A target volume per atom of 15.1 Å³ for Ba2TiPbO6 (Amm2), within 0.1 Å³, is approached by varying the biaxial strain in the (001) plane, with each run computed using PBE in VASP. Runs could be performed at -1.5, 0, +1.5 and +3 % only.

The first run, at +3 %, gives 15.7 Å³. 0 % was tried next, because the value so far was too high and stretching a crystal usually gives it more volume. It gave 15.1 Å³. The target of 15.1 Å³ is thus met within the tolerance, and no further runs were required.